Calculations with PET-OMat-S in UPET tell us at which biaxial strain in the (010) plane the minimum optical phonon frequency of CaMgH4 (P2_1/m) equals 95.6 cm⁻¹ within 0.5 cm⁻¹. The available runs use -2.25, -1.5, -0.75 and 0 %, and nothing lies in between.

At -0.75 %, the first calculation yields 98.1 cm⁻¹. This is too high, and a single run does not show which way to go. A second run at -1.5 % gives 102.5 cm⁻¹. Drawing a straight line through the last two results, we expect the target at about -0.32 %. The closest setting we can use is 0 %, which yields 95.5 cm⁻¹. The result falls within the tolerance, which completes the search.